**The change in volume per atom of titanium-doped crystals that contain nitrogen and a search for a target value**

There are 11 titanium-doped crystals that contain nitrogen to choose from. The aim is a change in volume per atom of 0.67 %, within 0.06 %. Candidates are calculated one after the other with r2SCAN in the unnamed plane-wave code. Earlier calculations give the distance to the site's neighbours of each candidate. The table lists them.

| candidate | crystal structure | defect | mean distance to neighbours (Å) |
|---|---|---|---|
| AlGa2N3 | P3m1 | Ti-doped, cell of 48 atoms | 1.987 |
| TaNb4N5 | P-6m2 | Ti-doped, cell of 40 atoms | 2.215 |
| MoN | WC type | Ti-doped, cell of 36 atoms | 2.150 |
| ScAlInN3 | P-3m1 | Ti-doped, cell of 48 atoms | 2.175 |
| Hf3N4 | I-43d | Ti-doped, cell of 28 atoms | 2.286 |
| VWN2 | Pmm2 | Ti-doped, cell of 32 atoms | 2.134 |
| WN | WC type | Ti-doped, cell of 36 atoms | 2.169 |
| HfMoCN | P3m1 | Ti-doped, cell of 36 atoms | 2.280 |
| Zr5C3N2 | R-3m | Ti-doped, cell of 30 atoms | 2.266 |
| Sc5GaN6 | P-3m1 | Ti-doped, cell of 48 atoms | 2.162 |
| ZrVN2 | P-3m1 | Ti-doped, −4.5% biaxial strain in the (0001) plane, cell of 36 atoms | 2.238 |

Among titanium-doped crystals that contain nitrogen, a larger distance to the site's neighbours mostly goes with a smaller change in volume per atom. Earlier results show this. We use it to choose the next candidate.

1. The first crystal tried is Ti-doped Hf3N4. The result is -0.89 %.
2. The result is too low. The search moves to a smaller distance to the site's neighbours. The next candidate is Ti-doped MoN, at 2.150 Å. It yields -0.39 %.
3. The value is too low. We therefore choose a crystal with a smaller distance to the site's neighbours. That crystal is Ti-doped AlGa2N3, with 1.987 Å. It gives 0.65 %.

This value is close enough to 0.67 %. The search is complete after three runs.